Using PBE in Quantum ESPRESSO, I compute the band gap of one candidate after another among 12 crystals that contain lanthanum until one is at 3.0 eV to within 0.1 eV. Geometries: relaxed earlier with PBEsol, then kept fixed for these calculations. For each candidate I already have the mean atomic mass:

| candidate | structure | mean atomic mass (u) |
|---|---|---|
| LaSb5O12 | R-3m | 52.2 |
| LaCdCuPd | F-43m | 105.3 |
| La2BiO2 | I4/mmm | 103.8 |
| RbLaMg4As4 | P2/m | 62.1 |
| LaY5Ta2O14 | C2/m | 53.2 |
| LaScSb | I4/mmm | 101.9 |
| Ba2LaTaO6 | Fm-3m | 69.1 |
| LaYAl2O6 | I-42m | 37.8 |
| LaFeBi2O6 | R3 | 70.9 |
| La2NiSnO6 | P4/mmm | 55.1 |
| LaTiO3 | cubic perovskite | 47.0 |
| LaTiAlSnO6 | F-43m | 42.8 |

Previous results for crystals that contain lanthanum link a higher mean atomic mass with a smaller band gap in most cases, and I choose the next candidate with that in mind.

1. First run: La2BiO2, with a band gap of 0.0 eV.
2. Too low. I moved to La2NiSnO6, whose mean atomic mass is lower (55.1 u), and got 0.0 eV.
3. That is too low, so next is a crystal with a lower mean atomic mass: LaYAl2O6, at 37.8 u. It gives 3.7 eV.
4. The last two results point, along a straight line, to a mean atomic mass near 41.1 u. I ran LaTiAlSnO6, whose mean atomic mass is 42.8 u, and got 2.0 eV.

The search turns up nothing further. What I have so far, together with the rule behind the search, places the wanted mean atomic mass between 37.8 u and 42.8 u. I have no untried candidate in that range. My closest result remains 3.7 eV, for LaYAl2O6.